Among 11 crystals that contain silicon, we search for one whose volume per atom equals 10.0 Å³ to within 0.6 Å³. Each candidate is calculated in turn with PBE+D3(BJ) in Quantum ESPRESSO 7.5.

The following table gives the mean atomic mass, already available for all candidates.

```
candidate         mean atomic mass (u)
Hg2SiO4 (Fddd)                   70.47
SiGeAs2Cl2 (C2)                  53.58
SiSe2 (Ibam)                     62.01
SrSi (Cmcm)                      57.85
SiPbAs2 (P3m1)                   96.28
SiO2 (P6_222)                    20.03
CdSi2SnO7 (C2)                   36.30
SiS2 (I-42d)                     30.74
ZnSiPbS4 (R3m)                   61.27
SiSeS (P3m1)                     46.37
LiSi2N3 (Cmc2_1)                 17.52
```

Within crystals that contain silicon, earlier results link a higher mean atomic mass to a larger volume per atom in most cases, which offers a guide for the search.

Starting with Hg2SiO4, we obtain a volume per atom of 14.6 Å³. Being above the target, this result leads us to SiGeAs2Cl2, which has a lower mean atomic mass of 53.58 u. The calculation returns 29.3 Å³. For SiGeAs2Cl2, the value moved the wrong way despite its mean atomic mass, which shows that other factors play a part. The search goes on. As the value is too high, the next candidate should have a lower mean atomic mass. For LiSi2N3, with 17.52 u, the calculation gives 9.6 Å³. This crystal is therefore the one being looked for, and the search stops.